### Finding the strain along [001] under uniaxial stress that gives MgHf2O5 (Cmcm) a chosen density

We want to find the strain along [001] under uniaxial stress at which MgHf2O5 (Cmcm) has a density of 7.018 g/cm³, give or take 0.005 g/cm³. To find it, we run PET-OMat-S calculations in UPET. The available settings are limited to 0, +0.75, +1.5 and +2.25 %.

We start at 0 % and get 7.114 g/cm³. Our current value is too high, and stretching a crystal usually lowers its density. The search therefore moves to +0.75 %, which gives 7.082 g/cm³. Drawing a straight line through the last two results, we expect the target near +2.25 %. We take the closest available setting, +2.25 %, and get 7.021 g/cm³. The result is close enough to the target, so we are done after three runs.

All the runs from this section are collected in the following table, in the order in which they were done.

\begin{tabular}{lr}
\hline
strain (\%) & density (g/cm³) \\
\hline
0 & 7.114 \\
0.75 & 7.082 \\
2.25 & 7.021 \\
\hline
\end{tabular}